We look among 16 crystals that contain gallium for one with a formation energy of -0.48 eV/atom, within 0.02 eV/atom. The formation energy is calculated for one candidate at a time, with PBEsol in Quantum ESPRESSO. For each candidate, the known mean atomic mass is given below.

| candidate | structure | mean atomic mass (u) |
|---|---|---|
| GaNO4 | I-4 | 24.6 |
| Al4Ga3As2P5 | R3m | 44.4 |
| Al2GaAsP2 | P3m1 | 43.4 |
| Al2GaSb2P | Cm | 66.4 |
| AlGa3As2N2 | Cm | 51.8 |
| Al2Ga4P3N3 | P3m1 | 39.0 |
| Ga3Bi2P | I-4m2 | 109.7 |
| AlGa2In5As2N6 | Imm2 | 60.9 |
| AlGaTe3 | Imma | 95.9 |
| Ga4As2PN | I-4 | 59.2 |
| Ga4Sb3P | Pmm2 | 84.4 |
| AlGaSbP | P222_1 | 62.4 |
| MgGa2GeN4 | Pmm2 | 36.6 |
| Ga5Te3S2 | I4/mmm | 79.6 |
| GaRu2Bi | P2_1 | 120.2 |
| GaIn3N4 | P-43m | 58.8 |

Among crystals that contain gallium, those with a higher mean atomic mass mostly have a higher formation energy, according to earlier results. The search uses this trend.

The search begins with AlGaSbP, which gives -0.24 eV/atom. This is too high, so a crystal with a lower mean atomic mass is next: MgGa2GeN4, with 36.6 u. It gives -0.58 eV/atom. A linear estimate from the last two results points to a mean atomic mass near 44.2 u. The closest remaining candidate is Al4Ga3As2P5 (44.4 u). Its result is -0.47 eV/atom. With -0.47 eV/atom, Al4Ga3As2P5 meets the target.